## Tuning the Fermi velocity of AlRu (CsCl type) by varying the strain along [110] under uniaxial stress

At which strain along [110] under uniaxial stress does the Fermi velocity of AlRu (CsCl type) come to 5.707 ×10⁵ m/s, within 0.005 ×10⁵ m/s? We answered this with PBEsol calculations in Quantum ESPRESSO 7.5. Only -1.6, -0.8, 0, +0.8 and +1.6 % are available as settings for the runs.

A first calculation at 0 % yields 5.687 ×10⁵ m/s.

Too low. The next run, at +1.6 %, shows which way to go: it gives 5.625 ×10⁵ m/s.

A straight line through the last two runs points to about -0.52 %. The run at -0.8 %, the nearest setting, gives 5.705 ×10⁵ m/s.

The search stops here, since the result matches 5.707 ×10⁵ m/s within the tolerance.